## Looking for a crystal with a chosen band gap among crystals that contain arsenic

I tried to identify which of 15 crystals that contain arsenic has a band gap matching 0.986 eV within 0.060 eV. For this I ran HSE03 calculations in VASP 6.6.1, one candidate at a time. All structures were taken from an earlier relaxation with PBE. The candidates and their known mean atomic mass are given in the following table.

| candidate | mean atomic mass (u) |
|---|---|
| AlGaSbAs (Pmm2) | 73.3 |
| B4Sb3As (P-43m) | 60.4 |
| GaInAsP (P1) | 72.6 |
| Ga2InAs2P (P3m1) | 72.5 |
| Al4AsP3 (R3m) | 34.5 |
| Al4AsP2N (Pm) | 32.4 |
| In5As2P3 (I-4m2) | 81.7 |
| AlIn3As4 (P3m1) | 83.9 |
| Li6BiAs (P4/mmm) | 40.7 |
| Al2In4As3P3 (Cm) | 69.2 |
| Ga3AlAs4 (R3m) | 67.0 |
| In4As3P (Cm) | 89.4 |
| RbCd4As3 (P4/mmm) | 95.0 |
| NaMgAs (P4/nmm) | 40.7 |
| Al3SbAsP (Imm2) | 51.4 |

My choice was guided by a trend in earlier results for crystals that contain arsenic: those with a higher mean atomic mass mostly have a smaller band gap.

1. I started with In4As3P, which gave 0.225 eV.
2. Since the result was below the target, I moved to a lower mean atomic mass and tried B4Sb3As (60.4 u), which gave 1.235 eV.
3. I drew a straight line through my last two results, which reaches the target at a mean atomic mass of roughly 67.5 u. I therefore chose Ga3AlAs4, whose mean atomic mass is 67.0 u, and got 1.109 eV.
4. A straight line through the last two results puts the target at a mean atomic mass of about 73.4 u. Of the candidates left, AlGaSbAs (73.3 u) comes nearest, and it gave 0.631 eV.
5. A linear estimate from the last two results pointed to a mean atomic mass of about 68.6 u. I picked Al2In4As3P3, with 69.2 u, as the closest remaining crystal and obtained 1.015 eV.

That meets the target of 0.986 eV within the tolerance, so this is the crystal I wanted, found after five runs.